**Biaxial strain in the (0001) plane needed for a chosen mean nearest-neighbour distance in Cu2AsCl (P3m1)**

The mean nearest-neighbour distance of Cu2AsCl (P3m1) should come to 2.3507 Å, give or take 0.0005 Å. We vary the biaxial strain in the (0001) plane and compute the mean nearest-neighbour distance with PBEsol in GPAW. The search is limited to -1, 0, +1 and +2 %. Runs at other settings are not possible.

First run: +1 %, giving 2.3539 Å.

So far the result is too high. We know that stretching a crystal usually moves its atoms apart. This points to 0 %, which gives 2.3507 Å. The result meets the tolerance. We stop here.